Using SevenNet-l3i5 in SevenNet 0.13.0, we search for the share of Ta replaced by Nb that gives TaSi3C4 (P3m1) a lattice parameter c of 10.568 Å, within 0.001 Å. At settings other than 0, 33.3, 66.7 and 100 %, no runs could be done.

We start at 0 %, which gives 10.557 Å.

With the first run at the limit of the range and its value too low, only the settings on the far side were left to try. 66.7 % came next and gave 10.568 Å. The result lies close enough to 10.568 Å to count as a match, and the search stopped here.